### Finding the share of P replaced by As that gives Al3InP4 (I-42m) a target volume per atom

The task is to find the share of P replaced by As at which the volume per atom of Al3InP4 (I-42m) reaches 22.1 Å³, within 0.1 Å³. Each run is a PET-OMAD-S calculation in UPET. Only the settings 0, 25, 50, 75 and 100 % are supported for runs.

The first run, at 50 %, gives 22.8 Å³. With one result too high and no direction known, the next run goes to 100 %. It gives 24.1 Å³. Drawing a straight line through the last two results puts the target near 23 %. The next run uses 25 % and gives 22.1 Å³. That lies within the tolerance, which ends the search.